At what biaxial strain in the (100) plane does the minimum direct gap of HfCdSi2O7 (C2) reach 3.881 eV, to within 0.004 eV? We answer this with calculations using PBEsol in GPAW. Only the settings -2.4, -1.6, -0.8 and 0 % are open to calculation, and no values in between can be tried.

Starting at 0 %, we find 3.800 eV.

An extreme setting was used first, and it produced a value below what we want. The search can only go one way from there. The next run, with -1.6 %, gives 3.865 eV.

We moved in the right direction, but too little. The next run, further on at -2.4 %, gives 3.881 eV.

The search is finished, since this value is close enough to 3.881 eV. It took three runs.